We search for the pressure that brings the volume per atom of Al4As2PN (R3m) to 17.97 Å³. The tolerance is 0.09 Å³. All runs use GFN1-xTB in tblite 0.8.0. Calculations can be done for 0, 3, 6 and 9 GPa and for no other setting.

At 0 GPa, the first run yields 19.27 Å³. The value so far is too high. We know that pressure lowers the volume per atom. This points to 3 GPa as the next setting. It gives 18.56 Å³. A linear estimate from the last two runs points to about 5.5 GPa. We run at 6 GPa, the closest setting available. The result is 17.97 Å³. The tolerance is met, so the search ends. It took three runs in total.